The question addressed was at which biaxial strain in the (100) plane the volume per atom of GaIn2Bi3 (C222) attains 27.554 Å³, within 0.050 Å³. It was answered by PBEsol calculations performed with Quantum ESPRESSO 7.5. No runs can be carried out except at -1.6, -0.8, 0, +0.8 and +1.6 %.

The search was started at 0 %. The result was 28.006 Å³.

So far the result is too high. It is known that stretching a crystal usually gives it more volume. Accordingly, −1.6 % is chosen as the next setting, and 27.565 Å³ is obtained.

The tolerance is met, and the search is concluded with two runs in total.